## Matching a wanted change in volume per atom among point defects in crystals that contain arsenic

Here the question is which crystal among 13 point defects in crystals that contain arsenic reaches a change in volume per atom of -0.6 %, within 0.1 %. We calculate the change in volume per atom candidate by candidate with PBE in GPAW.

The following table shows the distance to the site's neighbours for each candidate, as obtained in earlier calculations.

```
candidate	crystal structure	defect	mean distance to neighbours (Å)
Al3AsP2	Cm	S-doped, cell of 24 atoms	2.448
Li3As	P6/mmm	Hg-doped, cell of 32 atoms	2.725
Ga2In2SbAs3	Amm2	25% Pb	2.816
Al2Ga3As5	R3m	Ti-doped, cell of 30 atoms	2.520
Ga2InAs3	P3m1	Si-doped, cell of 24 atoms	2.463
Ta2Nb2AsP3	C2	12.5% Hf	2.610
Ga3BiAs2	Cm	Al-doped, cell of 24 atoms	2.621
TaNb2AsP2	Cm	Si-doped, cell of 36 atoms	2.596
GaAs	I-4m2	6.25% Si, −2% biaxial strain in the (001) plane	2.423
In2AsP	Cm	16.7% Sn	2.667
GaBAs2	P-4m2	25% Si	2.409
Al5SbAs4	I-4	Si-doped, cell of 40 atoms	2.453
PdAs2	Pa-3	12.5% S	2.499
```

Since earlier results for point defects in crystals that contain arsenic show that those with a larger distance to the site's neighbours mostly have a larger change in volume per atom, we let the distance to the site's neighbours guide our choice.

The first candidate is Si-doped Al5SbAs4, and the calculation gives -1.1 %.

Because the value is below the target, we look for a larger distance to the site's neighbours and take PdAs2 with 12.5% S (2.499 Å). Its result is -0.6 %.

This is the crystal we wanted, found after two runs.